PET-MAD-S 1.6 calculations in UPET 0.3.1 are used to find, among 15 crystals of space group Imm2, one with a shear modulus of 127 GPa. A result within 4 GPa counts as a match. Candidates are calculated one by one. The table lists the volume per atom of each candidate, taken from earlier calculations.

| candidate | volume per atom (Å³) |
|---|---|
| Ga3Sb2P | 25.685 |
| Ga3As2P | 21.924 |
| Al3Ga2As2P3 | 21.358 |
| TaSi4C5 | 11.067 |
| Ge9Sn | 24.159 |
| AlWMo2 | 15.546 |
| Ga3Bi2P | 27.629 |
| Ga5Sb2As2P | 24.533 |
| SiGe3Sn2 | 26.119 |
| Ga2In3P5 | 23.401 |
| Cd3Te2Se | 33.024 |
| Na3LiAgBr2Cl3 | 22.498 |
| NbVP2 | 14.650 |
| SrZn2Ga2 | 20.051 |
| In5Sb2As3 | 30.872 |

Earlier results for crystals of space group Imm2 show that a larger volume per atom mostly goes with a lower shear modulus. This guides the choice of candidates.

First candidate: In5Sb2As3, with a shear modulus of 23 GPa. Below the target. The search turns to NbVP2, whose volume per atom is 14.650 Å³, a smaller value. Its result is 113 GPa. A straight line through the last two results puts the target at a volume per atom of about 12.127 Å³. Of the candidates left, TaSi4C5 comes nearest, with 11.067 Å³. It gives 126 GPa. This crystal is the match. The search took three runs.